Finding a target volume per atom among crystals of two elements

The question was which of 13 crystals of two elements had a volume per atom of 28.52 Å³, within 1.00 Å³. We calculated the volume per atom one candidate at a time, with PBE in VASP 6.6.1.

Each candidate came with a known mean atomic mass, shown below.

```
candidate,mean atomic mass (u)
CdTe (NiAs type),120.0
Al3Se2 (R-3m),47.8
AlPt2 (fluorite),139.0
CsCr3 (Cu3Au type),72.2
Be3Sn (I4/mmm),36.4
Si5Sn (P-62m),43.2
GeI (Cmcm),99.8
Ga2As (P-6m2),71.5
BaO3 (Cu3Au type),46.3
TaP3 (P6_3/mcm),68.5
RbV2 (cubic Laves),62.5
Ti6C (Fm-3m),42.7
Rb2Sn (Pnnm),96.5
```

Earlier results for crystals of two elements showed a pattern. Those with a higher mean atomic mass mostly had a larger volume per atom. This guided the choice.

A first calculation on Al3Se2 gave a volume per atom of 20.19 Å³. The value fell short, so we moved to a higher mean atomic mass. TaP3, at 68.5 u, gave 16.79 Å³. The value for TaP3 went the wrong way. Mean atomic mass did not explain everything. We kept searching. Since the value falls short of the target, the next candidate should have a higher mean atomic mass. This is Rb2Sn, at 96.5 u, which yields 59.78 Å³. A straight line through the last two results put the target at a mean atomic mass of about 76.1 u. Of the crystals left, CsCr3 came nearest, with 72.2 u. It gave 27.67 Å³. This crystal met the target of 28.52 Å³. The search ended.